The question addressed here is what share of In replaced by Ga gives Al2In3As4P (Cm) a lattice parameter c of 10.012 Å, within 0.020 Å. It is answered by a sequence of PET-OMAD-S calculations in UPET 0.3.1. Calculations are available only at the following settings: 0, 33.3, 66.7 and 100 %.

Starting at 100 %, the value obtained is 9.744 Å. At the extreme setting used first, the value was too low. This leaves only the settings on one side to be tried. The run at 33.3 % gives 10.016 Å. This lies within the tolerance around the target of 10.012 Å, and the search ends after two runs.